Fe (fcc): adjusting thickness of a film with (111) faces to reach a set surface energy

Goal: a surface energy of 2.051 J/m² (within 0.020 J/m²) for Fe (fcc), reached by changing the thickness of a film with (111) faces. Calculations were done with MACE-MPA-0 in MACE. Runs were only possible at 3.9, 9.8, 15.7 and 21.6 Å.

The first run, at 21.6 Å, gave 2.409 J/m². After the first run at the end of the range gave too high a value, the only settings left were on one side of it. We ran 15.7 Å next. The result was 2.408 J/m². This moved toward the target without reaching it, so we continued to 9.8 Å. The result was 2.394 J/m². The step had been in the right direction but too small. A run further on, at 3.9 Å, gave 2.047 J/m². The value was within the tolerance, so we stopped after four runs.